The goal is to find the strain along [010] under uniaxial stress at which the density of WMo (C2/m) comes to 14.63 g/cm³, give or take 0.01 g/cm³. The tool for this is EAM, run in LAMMPS. The calculations could be run only at 0, +0.5, +1 and +1.5 %.

We start at 0 %. The result is 14.69 g/cm³.

The result is too high. Basic physics says that stretching a crystal usually lowers its density. This makes +0.5 % the sensible next setting. It returns 14.66 g/cm³.

By a linear estimate, the target lies near +1.00 %. The next run uses the closest setting, +1 %. It returns 14.63 g/cm³.

That counts as a match for 14.63 g/cm³. The search stops after three runs.